# Finding the biaxial strain in the (0001) plane that gives WS2 (P6_3/mmc) a chosen minimum direct gap

Calculations with LDA in Elk are used to find the biaxial strain in the (0001) plane at which WS2 (P6_3/mmc) has a minimum direct gap of 2.117 eV. A deviation of up to 0.030 eV is accepted. The crystal structures were relaxed beforehand with PBE+D3(BJ). Runs can only be done at -2.4, -1.2, 0, +1.2 and +2.4 %.

Starting at 0 %, the calculation gives 1.809 eV. The value lies below the target. Since the direction is not yet known, a second run follows at +2.4 %. It gives 1.511 eV. By a linear estimate from the last two runs, the target lies at about -2.5 %. The next run uses the nearest setting, -2.4 %, and gives 2.136 eV. That lies within the tolerance around the target of 2.117 eV. The search stops here.